## Screening crystals that contain boron for a target minimum direct gap

The task is to find, among 10 crystals that contain boron, a crystal whose minimum direct gap is 2.3 eV within 0.1 eV. Each candidate is calculated in turn with rev-vdW-DF2, using Quantum ESPRESSO. The table below gives the mean nearest-neighbour distance of each candidate, taken from earlier calculations.

| candidate | mean nearest-neighbour distance (Å) |
|---|---|
| YAlB2N4 (P3m1) | 1.751 |
| AlB7N8 (Amm2) | 1.468 |
| B3AsN2 (Cm) | 1.566 |
| GaB3P2N2 (P-6m2) | 1.782 |
| InB2N3 (P6_3/mcm) | 1.566 |
| GaBN2 (Pmm2) | 1.548 |
| AlBP2 (Pmm2) | 1.972 |
| BSbN2 (P3m1) | 1.819 |
| AlB7P8 (Pmm2) | 1.892 |
| BN (P-6m2) | 1.450 |

Previous results for crystals that contain boron suggest that a larger mean nearest-neighbour distance generally accompanies a smaller minimum direct gap. The choice of candidate is guided by this. Starting with AlBP2, the calculation gives 0.8 eV. Since the value is too low, we choose GaB3P2N2, with a smaller mean nearest-neighbour distance of 1.782 Å, and obtain 0.7 eV. Contrary to the rule of thumb, GaB3P2N2 takes us further from the target. Clearly the mean nearest-neighbour distance does not settle the matter alone, and we continue. To bring the value up, we move to GaBN2, whose mean nearest-neighbour distance of 1.548 Å is smaller. Its result is 2.2 eV. This is the crystal that meets the target of 2.3 eV, and we stop after three runs.